# Biaxial strain in the (0001) plane required for a given mean nearest-neighbour distance in Mg2CdAsP (P3m1)

The aim is the biaxial strain in the (0001) plane giving Mg2CdAsP (P3m1) a mean nearest-neighbour distance of 2.665 Å, within 0.002 Å, found by PBE calculations in VASP 6.6.1. The computed data cover only the settings -1.2, 0, +1.2 and +2.4 %.

Run one, at 0 %, gives 2.685 Å.

It is known that stretching a crystal usually moves its atoms apart. As the value obtained so far is too high, −1.2 % is chosen next and yields 2.665 Å. The result matches the target of 2.665 Å within the tolerance, so the search ends after two runs.